# Control of the mean nearest-neighbour distance of WMoS4 (single layer) by biaxial strain in its plane

This search seeks the biaxial strain in its plane at which the mean nearest-neighbour distance of WMoS4 (single layer) equals 2.425 Å within 0.001 Å, computed with SevenNet-l3i5 in SevenNet 0.13.0. The accessible settings are restricted to -1.5, 0, +1.5 and +3 %.

At 0 %, the result is 2.416 Å. The result so far is too low. Given that stretching a crystal usually moves its atoms apart, +3 % is run next and yields 2.434 Å.

A linear estimate from the last two runs points to about +1.5 %. We run the nearest setting, +1.5 %, and obtain 2.425 Å. This is within tolerance, and the search ends.

All runs described above are listed below in the order performed.

```
strain (%)  mean nearest-neighbour distance (Å)
0                                         2.416
3                                         2.434
1.5                                       2.425
```